## Finding a wanted minimum direct gap among crystals of space group P3m1 that contain oxygen

Which of 15 crystals of space group P3m1 that contain oxygen has a minimum direct gap of 3.26 eV, within 0.20 eV? To answer this, the minimum direct gap is computed with HSE06, using the unnamed plane-wave code, for one candidate at a time. The atomic positions and cell shapes were optimized in advance with another method, PBEsol. Each candidate's mean atomic mass is known beforehand and appears in the following table.

| candidate | mean atomic mass (u) |
|---|---|
| TiSi3O8 | 21.7 |
| MgZnGeO3 | 35.1 |
| Si3GeO8 | 23.7 |
| Zn2CdO3 | 48.5 |
| LaAgSO | 73.7 |
| LaAl3O6 | 31.6 |
| LaLu3O6 | 76.0 |
| MgZnSnO3 | 42.7 |
| MgZnO2 | 30.4 |
| Cd2H2BrClO2 | 46.8 |
| MgZn2O3 | 33.8 |
| ZrSi3O8 | 25.3 |
| MgZn3O4 | 35.6 |
| ZnSnO2 | 54.0 |
| HfSi3O8 | 32.6 |

In earlier results for crystals of space group P3m1 that contain oxygen, those with a higher mean atomic mass mostly had a smaller minimum direct gap. The search relies on this trend when choosing candidates.

The calculation for ZnSnO2, the first candidate, gives 0.94 eV. The value falls short of the target. The next choice is MgZnGeO3, which has a lower mean atomic mass of 35.1 u, and the calculation gives 1.61 eV. Because the last result is too low, the search moves to a crystal with a lower mean atomic mass, namely TiSi3O8 (21.7 u). The result is 6.21 eV. A straight line fitted to the previous two results reaches the target at a mean atomic mass of about 30.3 u. Of those not yet calculated, MgZnO2 (30.4 u) comes nearest and yields 3.36 eV. Since this result is within the tolerance of the target value, the search among the candidates is complete.